Tuning the density of CsHgF3 (cubic perovskite) through the biaxial strain in the (001) plane

We want the biaxial strain in the (001) plane at which CsHgF3 (cubic perovskite) has a density of 6.426 g/cm³, give or take 0.010 g/cm³. To find it we run PBE calculations with VASP. What we have to work with is a fixed set of settings, namely -1, 0, +1 and +2 %.

The first run is at 0 %, and it comes out at 6.356 g/cm³. The value so far is too low, and since stretching a crystal usually lowers its density, the next setting to try is -1 %, which gives 6.429 g/cm³. That is within the tolerance of the target, so the search stops here. Between the runs, an interpolation puts the exact value of 6.426 g/cm³ at about -0.96 %.